Determination of the thickness of a film with (100) faces that sets the band gap of K2PtH4 (I4/mmm)

Question: at which thickness of a film with (100) faces does the band gap of K2PtH4 (I4/mmm) reach 2.54 eV, within 0.03 eV? Calculations with PBEsol in GPAW are used to answer it. For this search, runs are limited to 5.7, 8.5, 11.3 and 14.2 Å.

Run 1 is made at 8.5 Å. Result: 2.65 eV. The value is too high. With a single run the direction is unknown, so a second run follows at 11.3 Å, giving 2.53 eV. This meets the target of 2.54 eV within the tolerance, and the search is complete after two runs.